At which pressure does the lattice parameter b of Si5Sn2C (Cmm2) reach 7.7097 Å, within 0.0050 Å? Calculations with r2SCAN in VASP 6.6.1 answer this. Calculations are available only at 0, 1, 2, 3 and 4 GPa.

At 0 GPa, the first run gives 7.7621 Å. The value so far is too high. Since pressure usually shortens the lattice parameters, the next setting is 2 GPa, which gives 7.7071 Å. This is within the tolerance, so the search ends after two runs. Between the runs, exactly 7.7097 Å corresponds to about 1.91 GPa.